Suppose we need a crystal with a density of states near the Fermi level of 0.288 states/eV per atom, within 0.020 states/eV per atom, and we have 11 crystals that contain silicon to choose from. The density of states near the Fermi level is calculated with PBE+D3 in CP2K, one candidate at a time. The mean nearest-neighbour distance of each candidate is already known from earlier calculations, and the table below lists it.

```
candidate   structure  mean nearest-neighbour distance (Å)
Si2Ge3C          Imm2                                2.224
La6ZnSiC2      P4/mmm                                2.777
La2CuAgSi2      P-6m2                                2.712
GeSiC2           C2/m                                1.785
Si2Ge3Sn2C         Pm                                2.242
SrAuSi3          I4mm                                2.653
SiPb3            P3m1                                2.809
SiC              Pmma                                1.759
Si2GeC             Cm                                2.045
CaSiGe            R3m                                2.675
SrCdSi3          I4mm                                2.677
```

We can let earlier results guide the search. Among crystals that contain silicon, those with a larger mean nearest-neighbour distance have mostly also shown a higher density of states near the Fermi level. We begin with Si2Ge3Sn2C, whose density of states near the Fermi level comes out as 0.039 states/eV per atom. Since the result is too low, the next candidate should have a larger mean nearest-neighbour distance. SrAuSi3, at 2.653 Å, gives 0.247 states/eV per atom. A linear estimate from the last two results gives a mean nearest-neighbour distance of about 2.734 Å. The closest remaining candidate is La2CuAgSi2, at 2.712 Å. The result is 0.631 states/eV per atom. Since the result is too high, the next candidate should have a smaller mean nearest-neighbour distance. CaSiGe, at 2.675 Å, gives 0.198 states/eV per atom. That falls short of the target, so we move to a larger mean nearest-neighbour distance and calculate SrCdSi3 (2.677 Å). The result is 0.302 states/eV per atom. That is close enough to 0.288 states/eV per atom, which makes this crystal the one we wanted. We needed five runs to find it.